Calculations with WC, performed in ABINIT, are used to determine the pressure at which TiGeO4 (F-43m) attains a lattice parameter a of 8.09 Å, within 0.01 Å. Runs are restricted to the settings 0, 1.5, 3, 4.5 and 6 GPa.

The initial run is made at 0 GPa and gives 8.16 Å. At this stage the result was too high. It is known that pressure usually shortens the lattice parameters. Accordingly, the search moved to 3 GPa, where the calculated value was 8.08 Å. This result lies within the tolerance, and the search ended. By interpolation between the calculated points, the setting for exactly 8.09 Å is about 2.63 GPa.